Among 12 crystals that contain germanium, the search looks for a band gap of 7.0 eV, within 0.2 eV. Each candidate receives its own calculation with mBJ in VASP. A separate method, PBEsol, supplies the relaxed crystal structures used here. The candidates and their known mean atomic masses are as follows.

| candidate | structure | mean atomic mass (u) |
|---|---|---|
| SiGeO4 | P6_3mc | 27.5 |
| HfGeO4 | P2_12_12 | 52.5 |
| GeO2 | I-42d | 34.9 |
| ZnGeO3 | R3c | 37.2 |
| Zr3GeO8 | Cm | 39.5 |
| Hf5GeN8 | Pm | 76.9 |
| Si14GePb | P-42m | 42.1 |
| SiGe | R3m | 50.4 |
| Ge3SnSe4 | Pm | 81.6 |
| NbInGe2O8 | I-4m2 | 40.1 |
| SiGe5 | P3m1 | 65.2 |
| Ge3Sb4 | I-43d | 100.7 |

The search relies on a trend from earlier results for crystals that contain germanium: where the mean atomic mass is higher, the band gap is mostly smaller. HfGeO4 comes first and gives 4.8 eV. Too low. A candidate with a lower mean atomic mass follows, namely GeO2 at 34.9 u, and yields 6.3 eV. The result falls short of the target. The search moves to a lower mean atomic mass and takes SiGeO4 (27.5 u), which gives 7.0 eV. This matches the target of 7.0 eV, and the search ends after three runs.